Screening of crystals of two elements for a target density

Among 11 crystals of two elements, a crystal with a density of 6.5 g/cm³ ± 0.3 g/cm³ is sought. Candidates are calculated one by one with PBE in VASP.

The following table gives the mean atomic mass, known beforehand, for every candidate.

```
candidate   structure  mean atomic mass (u)
BeTe3      Cu3Au type                    98
Nb3Pb      Cu3Au type                   121
SmW2         fluorite                   173
CoO               R3m                    37
ZrH5            P-3m1                    16
Zn3S5           P-3m1                    45
As3Se      Cu3Au type                    76
TiSi6          P6/mmm                    31
Na16H           P-4m2                    22
BP            WC type                    21
La3N2            P4mm                    89
```

Earlier results for crystals of two elements show that those with a higher mean atomic mass mostly have a higher density. This guides the choice of candidates.

The first candidate is La3N2. Its density comes out as 5.4 g/cm³. Too low. Moving to a higher mean atomic mass, BeTe3 (98 u) is calculated next and gives 6.4 g/cm³. This crystal satisfies the tolerance for the target value 6.5 g/cm³, which ends the search after two runs.